Which of 8 crystals that contain carbon has a density of 4.42 g/cm³, within 0.10 g/cm³? We calculate the density one candidate at a time with rVV10 in the unnamed plane-wave code. Known values of mean atomic mass for all candidates:

| candidate | structure | mean atomic mass (u) |
|---|---|---|
| Te2C | Pnma | 89 |
| H4CSN2 | P-42_1m | 10 |
| HgH4C3NCl2 | P-1 | 30 |
| Te2C | Pbcn | 89 |
| CI4 | C2/c | 104 |
| Se2C | Pa-3 | 57 |
| Si3SnPbC3 | P3m1 | 56 |
| H4CSN2 | Pnma | 10 |

For crystals that contain carbon, earlier results mostly pair a higher mean atomic mass with a higher density. Candidates are picked with this in mind.

The first candidate is Se2C, with a density of 3.25 g/cm³.

Too low. Moving to a higher mean atomic mass, we try Te2C (Pnma) (89 u) and get 4.41 g/cm³.

That matches the target of 4.42 g/cm³, and the search among crystals stops here.